The question is at which share of N replaced by C the lattice parameter a of HfN (rock salt) reaches 4.654 Å, within 0.005 Å. Calculations with PBE in the unnamed plane-wave code provide the answer. Calculations are available only at 0, 25, 50, 75 and 100 %, so the search is confined to these settings.

At 75 %, the initial run yields 4.626 Å. To learn how the value responds, a second run at 50 % follows the first, too low, result. It gives 4.600 Å. The previous step went the wrong way, so the setting was moved in the opposite direction, to 100 %, where the value is 4.651 Å. That result falls within the tolerance, which brought the search to an end.